Here the task is to tune the share of Ag replaced by Pt until the lattice parameter b of Ag2Au (C2/c) is 8.6474 Å, within 0.0100 Å. The runs are done with PET-OMat-S in UPET. In this exercise, calculations are limited to 0, 25, 50, 75 and 100 %.

Our first run is at 0 %. The result is 8.8055 Å. With 25 %, the next run gives 8.6928 Å. This is the only direction left, because the first run used the last setting at one end of the range and its value was too high. That moved toward the target, but not far enough. The next run is further on, at 50 %, and gives 8.6869 Å.

The last step went the right way but not far enough, so we go on to 100 %. It gives 8.6154 Å. Fitting a straight line through the last two runs gives about 78 % for the target. The next run is therefore at 75 %, the nearest available setting, and gives 8.6511 Å. We are within the tolerance now, so the search stops here after five runs.